Tuning the mean nearest-neighbour distance of Mo3Si (Pm-3n) by biaxial strain in the (110) plane

For Mo3Si (Pm-3n), the biaxial strain in the (110) plane is sought that gives a mean nearest-neighbour distance of 2.507 Å to within 0.002 Å. Each setting is evaluated with PBE in CP2K. Runs can be carried out at -3, -2, -1 and 0 %, and at no other settings.

Starting at -1 %, the calculation returns 2.519 Å. As the result is too high and stretching a crystal usually moves its atoms apart, the search moves to -3 %. That run gives 2.494 Å. The last two runs, joined by a straight line, point to roughly -2.0 %. Since -2 % is the nearest setting available, it is calculated next and gives 2.506 Å. The result is close enough to the target value of 2.507 Å, so the search ends after three runs.